We used VASP 6.6.1 with LDA to work out which biaxial strain in the (0001) plane gave Mg3BeHg3S7 (R3m) a density of 4.846 g/cm³, allowing 0.004 g/cm³ either way. Only the settings 0, +0.5, +1 and +1.5 % are admissible for the calculations.

Our first try was at +0.5 %, which came out at 4.870 g/cm³. At this point the value was too high. We knew that stretching a crystal usually lowers its density, so we moved to +1.5 %, which gave 4.817 g/cm³. Going by a straight line through the two latest results, the target sat at roughly +0.95 %. The closest setting on offer was +1 %, which came out at 4.843 g/cm³. This was close enough to 4.846 g/cm³, so no further runs were needed.